Here we search 13 films with (001) faces that contain hydrogen for an ionisation energy of 4.18 eV, allowing 0.20 eV either way. Every calculation is a PBEsol run in Quantum ESPRESSO 7.5, made for one candidate before moving on.

For each candidate the band gap has been calculated before, and the values are listed in the table.

```
candidate        crystal structure                     film  band gap (eV)
KNaH2(001)                       –  11 Å, Na at the surface          2.758
Li3CuHN(001)                     –  10 Å, Cu at the surface          0.588
AlHO2(001)                    Pa-3                    7.1 Å          4.068
Sr10H2N5F3(001)                  –   13 Å, H at the surface          1.319
KH(001)                          –   11 Å, K at the surface          3.116
NaH(001)                 rock salt                   12.0 Å          3.264
Rb2CaH3Br(001)                   –  15 Å, Br at the surface          3.387
CsKH2(001)                       –  11 Å, Cs at the surface          1.423
RbKH2(001)                       –  11 Å, Rb at the surface          2.516
Li4HN(001)                       –  10 Å, Li at the surface          1.025
NaBH4(001)                P4_2/nmc                    5.8 Å          5.811
Cs3HF2(001)                   Immm                   12.8 Å          2.511
RbH(001)                 rock salt                   11.9 Å          2.775
```

Among films with (001) faces that contain hydrogen, a larger band gap has mostly gone with a higher ionisation energy in earlier results, and this guides which candidate to try. We begin with Rb2CaH3Br(001), and its ionisation energy is found to be 5.80 eV. The result is above the target. The next candidate should have a smaller band gap, and CsKH2(001), at 1.423 eV, gives 2.05 eV. A linear estimate from the last two results points to a band gap of roughly 2.539 eV. Among those not yet tried, RbKH2(001) lies nearest with 2.516 eV, and we obtain 3.19 eV. The straight line through the last pair of results reaches the target at a band gap of about 3.465 eV. We therefore take NaH(001), whose band gap is 3.264 eV, and find 4.14 eV. With this result we have found the crystal sought, and the search ends.